**Finding the pressure that gives Al2Ga6Te3Se3S2 (Pm) the band gap we want**

This example shows how to search for the pressure that brings the band gap of Al2Ga6Te3Se3S2 (Pm) to 0.44 eV, within 0.02 eV. Each run is a PBEsol+D3(BJ) calculation in VASP. A separate method, r2SCAN+D3(BJ), was used to relax the crystal structures before these calculations were run. Each calculation has to use one of the settings listed here: 0, 1.5, 3, 4.5 and 6 GPa.

The first run, at 0 GPa, gives 0.83 eV. Our first run sat at one end of the range of settings, and the value it gave was too high. The only way forward is towards the other end, so we try 1.5 GPa next and obtain 0.66 eV. Fitting a straight line to the last two runs puts the target at about 3.4 GPa. Running at the nearest available setting, 3 GPa, we obtain 0.54 eV. Using a linear estimate based on the last two runs, the target should lie at about 4.2 GPa. We try 4.5 GPa, the nearest available setting, which gives 0.45 eV. This is near enough to 0.44 eV, so we stop after four runs.